This page tracks a search through 11 crystals of space group P3m1 for a maximum zone-centre phonon frequency without LO shift of 274.5 cm⁻¹ within 10.0 cm⁻¹, with each candidate calculated separately in UPET at the PET-OMat-S+D3(BJ) level. From previous calculations we already know the mean nearest-neighbour distance of each candidate. These values are listed here.

| candidate | mean nearest-neighbour distance (Å) |
|---|---|
| MgZnCd2Te4 | 2.7397 |
| SiSeS | 2.3686 |
| Zn3Cd3Te5S | 2.6328 |
| Ga4TeSe2S | 2.4703 |
| YScAlN3 | 2.2086 |
| GaInP2 | 2.4100 |
| GaIn2Sb3 | 2.7448 |
| AlGa2SbAs2 | 2.4911 |
| GaIn5As5P | 2.5756 |
| Zn3HgSe4 | 2.4767 |
| VSnS4 | 2.4687 |

Among crystals of space group P3m1, a larger mean nearest-neighbour distance has mostly gone together with a lower maximum zone-centre phonon frequency without LO shift in earlier results. We use this to choose the next candidate.

1. The search begins with GaIn2Sb3, at 202.9 cm⁻¹.
2. Below target. The next choice is Zn3Cd3Te5S, with a smaller mean nearest-neighbour distance of 2.6328 Å. Its result is 277.0 cm⁻¹.

This crystal meets the tolerance, and the search closes after two runs.